The density of states near the Fermi level of 14 films that contain silicon is calculated one candidate after another with PBEsol in VASP 6.6.1, until one is within 0.010 states/eV per atom of 0.335 states/eV per atom. Values of the mean nearest-neighbour distance from earlier calculations are available for the candidates and are summarised below.

| candidate | crystal structure | film | mean nearest-neighbour distance (Å) |
|---|---|---|---|
| PtIrSi2(010) | Pmc2_1 | 18.1 Å | 2.3899 |
| TiSi(100) | – | 13 Å, Si at the surface | 2.4484 |
| Ta2VSi6(001) | C222 | 13.0 Å | 2.5224 |
| TiSiSn(001) | – | 7 Å, Sn at the surface | 2.5724 |
| MoSi2(100) | – | 8 Å, Mo at the surface | 2.5450 |
| PdPtSi2(100) | Pmn2_1 | 8.8 Å | 2.3803 |
| GdZnSi(11-20) | P-6m2 | 4.1 Å | 2.5869 |
| Co2NiSi6(10-10) | P-3m1 | 9.8 Å | 2.2756 |
| BaPtSi(001) | – | 10 Å, Pt at the surface | 2.5932 |
| NiSi(001) | P2_13 | 8.9 Å | 2.3096 |
| PdPtSi(100) | I-4m2 | 10.1 Å | 2.4143 |
| Re2SiGe(100) | P2_1 | 14.5 Å | 2.4538 |
| Ni7RuSi4(100) | C2/m | 10.1 Å | 2.2893 |
| Pd2SiGe(100) | Pmn2_1 | 6.9 Å | 2.4061 |

The choice was guided by earlier results for films that contain silicon, in which a larger mean nearest-neighbour distance mostly comes with a higher density of states near the Fermi level.

The first calculation is for Pd2SiGe(100) and gives 0.353 states/eV per atom. The value is above the target, and PdPtSi2(100), with a smaller mean nearest-neighbour distance of 2.3803 Å, is tried next. It gives 0.378 states/eV per atom. The rule of thumb fails for PdPtSi2(100), whose result is further from the target. So the mean nearest-neighbour distance is not the only relevant quantity. Because the result is too high, NiSi(001) is calculated next, as its mean nearest-neighbour distance of 2.3096 Å is smaller. It gives 0.331 states/eV per atom. This is the crystal being searched for, and the search ends after three runs.